The question is what pressure brings the lattice parameter a of MoSn4S10 (P-3m1) to 3.547 Å, give or take 0.003 Å. It is settled by vdW-DF-cx calculations in SIESTA 5.4.2. Runs are possible only at 0, 2, 4 and 6 GPa.

The first run, at 0 GPa, gives 3.612 Å. 4 GPa is tried next because the value so far is too high and pressure usually shortens the lattice parameters. The result is 3.566 Å. A straight line through the last two runs reaches the target at about 5.7 GPa. The nearest available setting, 6 GPa, gives 3.546 Å. This is close enough, and the search ends.